The question is at which shear strain between [010] and [001] the minimum direct gap of Si10GeC (Cm) comes to 0.56 eV, within 0.01 eV. It is settled by r2SCANh calculations run in the unnamed plane-wave code. The crystal structures had been relaxed with PBE before these calculations. Calculations are available at 0, +1.12, +2.25 and +3.38 % and at no other settings.

Starting at 0 %: 0.61 eV. Result too high at the extreme setting used first. Only one side is left to try, starting with +2.25 %: 0.56 eV. Target reached within the tolerance after two runs, so no further runs are needed.